For Al2AsP (R3m), which biaxial strain in the (0001) plane brings the mean nearest-neighbour distance to 2.3811 Å, within 0.0020 Å? Each trial is an LDA calculation in GPAW 26.7.0. The available settings are -2.4, -1.2, 0, +1.2 and +2.4 %. There are no runs at any other setting.

First run, at 0 %: 2.3768 Å. The value so far is too low. Since stretching a crystal usually moves its atoms apart, the next setting to try is +2.4 %, on the side that this points to. It gives 2.3944 Å. Between 0 % and +2.4 % the result crosses the target. So +1.2 % next, giving 2.3866 Å. No available setting hits 2.3811 Å within the tolerance. The two neighbours 0 % and +1.2 % bracket it, and of these 0 % is closer, at 2.3768 Å. Linear interpolation between them puts the target at about +0.5 %.

The table lists every run described above, in the order in which they were made.

| strain (%) | mean nearest-neighbour distance (Å) |
|---|---|
| 0 | 2.3768 |
| 2.4 | 2.3944 |
| 1.2 | 2.3866 |